# A crystal with the chosen band gap among crystals that contain mercury

Goal: a band gap of 1.863 eV, within 0.050 eV, among 9 crystals that contain mercury. The band gap comes from HSE06 calculations in VASP 6.6.1, one candidate at a time. These calculations start from structures relaxed earlier with PBEsol. The candidates and their known mean atomic masses are:

| candidate | mean atomic mass (u) |
|---|---|
| MgZnHg2Se4 (C2) | 100.84 |
| HgS (rock salt) | 116.33 |
| HgO (zinc blende) | 108.29 |
| Cd5HgTeSe5 (P3m1) | 107.09 |
| Cu4Hg2GeSnSe8 (Amm2) | 92.40 |
| HgO (wurtzite) | 108.29 |
| Hg2SeS (Cm) | 128.05 |
| ZnHgSnSe2S2 (C2) | 86.68 |
| Cd2HgTe2Se (I-4m2) | 126.60 |

Earlier results for crystals that contain mercury show that those with a higher mean atomic mass mostly have a smaller band gap. This guides the choice of the next candidate. MgZnHg2Se4 is calculated first and gives 1.238 eV. The result is below the target. I turn to a crystal with a lower mean atomic mass, ZnHgSnSe2S2 (86.68 u), which gives 1.861 eV. This is the crystal that was looked for, so the search ends here.